# The minimum direct gap of crystals that contain scandium and the selection of a candidate

Among 15 crystals that contain scandium, one was sought whose minimum direct gap came to 5.068 eV, to within 0.200 eV. The candidates were calculated one by one with PBEsol, using GPAW 26.7.0. The table below lists the formation energy of the candidates, taken from earlier calculations.

| candidate | formation energy (eV/atom) |
|---|---|
| ScInO3 (P6_3/mmc) | -2.564 |
| Sc2BeP2Te (P-6m2) | -0.767 |
| ScAlFe2O6 (R3) | -2.264 |
| ScIn3N4 (P3m1) | -0.439 |
| ScInPN (R3m) | -0.649 |
| ScCuF4 (R-3m) | -2.767 |
| ScInO3 (P3m1) | -2.515 |
| Cs2ScInH6 (Fm-3m) | -0.148 |
| ScAgSe2 (R3m) | -1.080 |
| K3ScF6 (Fm-3m) | -3.265 |
| KNa2ScF6 (Fm-3m) | -3.080 |
| ScAlIn2N4 (P2/m) | -0.655 |
| ScTaO4 (P-4m2) | -3.132 |
| ScTaO4 (P2/c) | -3.247 |
| Ca2ScVO6 (I4/m) | -3.001 |

Previous results had indicated that, among crystals that contain scandium, a higher formation energy usually meant a smaller minimum direct gap, and candidates were chosen with this in view.

The search began with Sc2BeP2Te, which gave 1.243 eV. The result fell short of the target, and a candidate with a lower formation energy was chosen, K3ScF6 at -3.265 eV/atom. This gave 6.302 eV. A linear estimate from the last two results placed the target near a formation energy of -2.656 eV/atom. The closest remaining candidate was ScInO3 (P6_3/mmc), with -2.564 eV/atom, which gave 2.377 eV. A straight line through the last two results put the target at a formation energy of about -3.045 eV/atom. Of the candidates left, KNa2ScF6 came nearest, at -3.080 eV/atom, and it gave 5.197 eV. The crystal examined last was accordingly the one being looked for.